At what pressure does the density of Mg2SiO4 (Pnma) reach 3.16 g/cm³, within 0.01 g/cm³? We answer this with PET-OMat-S calculations in UPET. Pick from 0, 1.5, 3, 4.5 and 6 GPa. Those are the only settings we can run.

The first run, at 0 GPa, gives 3.12 g/cm³. The last value was too low. Since pressure raises the density, the right move is toward 3 GPa. The result there is 3.20 g/cm³.

A straight line through the last two points meets the target at roughly 1.5 GPa. So we try 1.5 GPa next. The result is 3.16 g/cm³. Good, that is within the tolerance. No more runs are needed.